### Selecting a crystal with a target density from crystals that contain lutetium

This section seeks, among 12 crystals that contain lutetium, a crystal whose density equals 5.85 g/cm³ to within 0.20 g/cm³, with each candidate calculated in turn using MACE-MPA-0 as implemented in MACE. The search can draw on the mean atomic mass, known for every candidate and set out in the table below.

```
candidate	mean atomic mass (u)
LuAgO2 (R-3m)	79
LuTiB4 (Immm)	44
LuNbO4 (I4_1/amd)	55
LuYSc2O6 (Pm)	45
LuYB8 (Pmc2_1)	35
Lu2Si3O9 (P6_3/mcm)	41
LuCuSn (P6_3mc)	119
LuVHg (I4mm)	142
Lu2AlSi2 (Immm)	87
Lu3YNi4Sb4 (P-43m)	111
LuAlN2 (P4/mmm)	57
LuYBiP (R3m)	126
```

Previous results for crystals that contain lutetium suggest a common trend: where the mean atomic mass is higher, the density is mostly higher as well, and the search draws on this. Starting with LuAlN2, the calculation gives a density of 8.43 g/cm³. The result is too high, so a candidate with a lower mean atomic mass is needed, and LuYB8, at 35 u, gives 5.85 g/cm³. This is accordingly the crystal that the search set out to find.